### Screening crystals that contain nitrogen by density

The task is to find, among 14 crystals that contain nitrogen, one with a density of 4.921 g/cm³ within 0.300 g/cm³. Candidates are calculated one after another using PBEsol in Quantum ESPRESSO. The mean atomic mass needs no calculation, as it is known for all candidates. It is shown in the table below.

| candidate | mean atomic mass (u) |
|---|---|
| MnN (NiAs type) | 34.47 |
| Si4CN3 (Cmmm) | 20.80 |
| ZrTiTaN3 (P3m1) | 60.34 |
| Y2Sc5InN8 (Cmmm) | 39.34 |
| Cu3NF3 (Pm-3m) | 37.38 |
| YSc2Al2N5 (I4mm) | 30.28 |
| Hf2NbMoN4 (P-6m2) | 75.23 |
| ZrHfN2 (I4_1/amd) | 74.43 |
| Cd3N (P-6m2) | 87.81 |
| Al2GaN3 (P3m1) | 27.62 |
| Ca2NCl (R-3m) | 32.40 |
| Li5HfAs2N (P4/mmm) | 41.89 |
| RuMo2N3 (P-6m2) | 55.83 |
| TaNb4VN6 (P-6) | 57.30 |

To guide the choice, we rely on earlier results for crystals that contain nitrogen: where the mean atomic mass is higher, the density is mostly higher as well.

First, Al2GaN3 is calculated, giving a density of 4.250 g/cm³.

Since the value is too low, we try Ca2NCl, whose mean atomic mass is higher at 32.40 u. The result is 2.916 g/cm³.

The result for Ca2NCl moved away from the target, against the rule of thumb, so the mean atomic mass is not all that matters. The search continues. To bring the value up, we pick a crystal with a higher mean atomic mass: Li5HfAs2N, at 41.89 u. This gives 4.758 g/cm³.

This crystal meets the requirement, so no further candidates need to be checked.